### Search over pressure for a given lattice parameter c in TiH2 (I4/mmm)

This section looks for the pressure at which the lattice parameter c of TiH2 (I4/mmm) is 4.14 Å, within 0.01 Å. All runs use r2SCAN in the unnamed plane-wave code. The accessible settings are limited to 0, 2.5, 5 and 7.5 GPa, and no intermediate values can be run.

Starting at 7.5 GPa, the result is 4.08 Å. At this stage the value is too low. Given that pressure usually shortens the lattice parameters, 2.5 GPa is the setting to try next, and it gives 4.14 Å. That result lies within the tolerance, so the search stops here after two runs.